You want to know which of 14 crystals that contain germanium comes to a minimum direct gap of 1.915 eV, give or take 0.100 eV. I work through them one at a time with PBEsol in VASP 6.6.1. The structures come from an earlier relaxation with r2SCAN, not with the method used here.

For each candidate, the mean atomic mass is already known. The table gives it.

```
candidate     structure  mean atomic mass (u)
ZrSi2GeO8            P3                    29
Ge3N4             I-43d                    39
SiGe2              Imm2                    58
Zn2Ge2AsP3           C2                    55
HfSi2GeO8          P3m1                    36
SiGe5N8              Pm                    36
LiAgGeS3           P2_1                    47
SiGe           wurtzite                    50
HfGeO4             Cmmm                    53
Ge3N4              P31c                    39
SiGe2SnO8          Imm2                    35
Ti2ZnGeO6            R3                    33
Ge2SnTe2Se         P3m1                   100
SiGe        zinc blende                    50
```

The choice follows a trend from earlier results for crystals that contain germanium: a higher mean atomic mass mostly comes with a smaller minimum direct gap. For LiAgGeS3, the first candidate, the minimum direct gap comes out at 1.736 eV. That is too low, so I take a crystal with a lower mean atomic mass next: Ge3N4 (I-43d), whose mean atomic mass is 39 u. It gives 1.907 eV. This lies within the tolerance, so the search ends with this crystal after two runs.